# Solution: choosing the pressure that gives Cs2O (R-3m) its wanted lattice parameter a

For Cs2O (R-3m), find the pressure at which the lattice parameter a comes to 4.0998 Å within 0.0100 Å. Each run is a calculation with PBEsol in Quantum ESPRESSO. Runs can be done only at 0, 2, 4 and 6 GPa.

To begin, 4 GPa is tried, giving 3.8954 Å.

Next step: 0 GPa, chosen because the value is too low and pressure usually shortens the lattice parameters. This run gives 4.1016 Å.

Here the result meets the target of 4.0998 Å within the tolerance, and the search is finished.

Exactly 4.0998 Å would lie near 0.03 GPa, interpolated between the runs.